Which of these 15 crystals of space group F-43m has a longitudinal speed of sound of 4.823 km/s, within 0.200 km/s? We calculate the longitudinal speed of sound one candidate at a time with MACE-MPA-0 in MACE 0.3.16.

The table shows the volume per atom of every candidate, taken from earlier calculations.

| candidate | volume per atom (Å³) |
|---|---|
| BaPbSO6 | 16.8 |
| ZnAl5O8 | 9.5 |
| MgAl4CuO8 | 9.8 |
| SiSn6O8 | 19.0 |
| Mn2FeSb | 13.6 |
| Cr4InCuS8 | 18.6 |
| TiTaRuW | 15.9 |
| TiNbRu4 | 15.5 |
| LiMgPtSn | 17.1 |
| SiGe6O8 | 16.0 |
| SiPb6O8 | 21.0 |
| YTaW4 | 18.7 |
| MgAl4CdS8 | 19.5 |
| TiGaFeCo | 12.3 |
| MgZnRh4O8 | 11.6 |

Earlier results for crystals of space group F-43m show that those with a larger volume per atom mostly have a lower longitudinal speed of sound. We use this to choose the next candidate.

The first calculation, for BaPbSO6, gives a longitudinal speed of sound of 3.124 km/s. Below the target, so a smaller volume per atom is next: Mn2FeSb with 13.6 Å³. Result: 4.743 km/s. So this crystal is the one we were looking for.